**A target mean nearest-neighbour distance among crystals of three elements**

The question is which of 12 crystals of three elements has a mean nearest-neighbour distance of 2.2822 Å, within 0.0300 Å. The mean nearest-neighbour distance is calculated with SevenNet-l3i5 in SevenNet 0.13.0, one candidate at a time.

The table below gives the known mean atomic mass of every candidate.

| candidate | structure | mean atomic mass (u) |
|---|---|---|
| LiGa2Pd | P4/mmm | 63 |
| La3ScO | Pm-3m | 96 |
| CrMoB4 | P6/mmm | 32 |
| ZrHf3O8 | Cmmm | 63 |
| NaSnS2 | Imma | 51 |
| CoNi3Si4 | Pm | 43 |
| Si5Sn2Pb | Pm | 73 |
| Zr3SiO8 | Pmmm | 36 |
| TaMoC2 | Pmm2 | 75 |
| Ta2VSi6 | Fmmm | 65 |
| Sc3AlO6 | Pm | 26 |
| InAuSe | P4/mmm | 130 |

Earlier results for crystals of three elements show a trend. Those with a higher mean atomic mass mostly have a larger mean nearest-neighbour distance. This trend guides the choice of candidates.

The first candidate is InAuSe. Its mean nearest-neighbour distance comes out as 2.8397 Å. The result is above the target. The next candidate should have a lower mean atomic mass. That is Si5Sn2Pb, at 73 u, which gives 2.5265 Å. This is too high. So a crystal with a lower mean atomic mass is next: NaSnS2, with 51 u. It gives 2.7213 Å. The result for NaSnS2 moved away from the target, against the rule of thumb. So the mean atomic mass is not all that counts. The search goes on. Since the value is above the target, a candidate with a lower mean atomic mass is chosen: CrMoB4, at 32 u. Its result is 1.9419 Å. A linear estimate from the last two results points to a mean atomic mass near 40 u. The closest remaining candidate is CoNi3Si4 (43 u). Its result is 2.2839 Å. The search is complete after five runs. This crystal meets the target.